Target: uniaxial stress of -8.3 GPa for Si2GeSnO8 (Immm), within 0.7 GPa. Setting to vary: strain along [100] under uniaxial stress. Calculations with rigid-ion Morse in LAMMPS. The available settings are -2, -1, +1 and +2 %. Nothing in between can be run.

First run at +2 %: 6.5 GPa. So far the value is too high. We know that more stretching needs more tensile stress. That points to +1 %, which gives 3.4 GPa. A line through the last two points hits the target near -2.8 %. Closest option is -2 %. Got -7.8 GPa. The result is within the tolerance. The search is finished after three runs.